There are 14 crystals of space group P-4m2 to choose from. The aim is a lattice parameter a of 3.48 Å, within 0.04 Å. Candidates are calculated one after the other with revTPSS in VASP.

Below, the candidates appear with their known mean atomic mass.

```
candidate   mean atomic mass (u)
ScNbO4                     33.64
HfTiO4                     48.39
GaInP2                     61.62
Ga2AsP                     61.34
YTaO4                      55.64
InAlSb2                    96.33
Cd2SeS                     83.96
Ti2Pt2SiGe                 97.77
GaInSb2                   107.02
LaTaO4                     63.98
HfSnO4                     60.20
InAuP2                     93.43
GaInAs2                    83.60
B2SbAs                     54.58
```

The choice is guided by a trend. For crystals of space group P-4m2, those with a higher mean atomic mass mostly show a larger lattice parameter a.

A first calculation, for InAuP2, gives a lattice parameter a of 4.51 Å. Too high. We move to a lower mean atomic mass and select ScNbO4, with 33.64 u. There the value is 3.51 Å. This is the crystal we were looking for.